**Search over biaxial strain in the (10-10) plane for a target band gap in Zn2GeSnO6 (R3)**

Calculations with PBEsol in GPAW serve to locate the biaxial strain in the (10-10) plane at which Zn2GeSnO6 (R3) reaches a band gap of 1.310 eV, within 0.010 eV. Runs are possible at -0.75, 0, +0.75 and +1.5 % only, so the answer has to be one of these settings.

With the setting at −0.75 %, the first result is 1.480 eV.

With the first setting already at the limit of the range and its result too high, every remaining candidate lies on one side. Next in line is 0 %, with a result of 1.413 eV.

From a linear estimate through the last two runs, the target lies near +1.15 %, so the next run is at +1.5 %, the closest setting available. It gives 1.208 eV.

The last two runs, joined by a straight line, point to about +0.75 %. The run is made at +0.75 %, the nearest available setting, with a result of 1.315 eV.

That result lies close enough to 1.310 eV, so no further run is needed.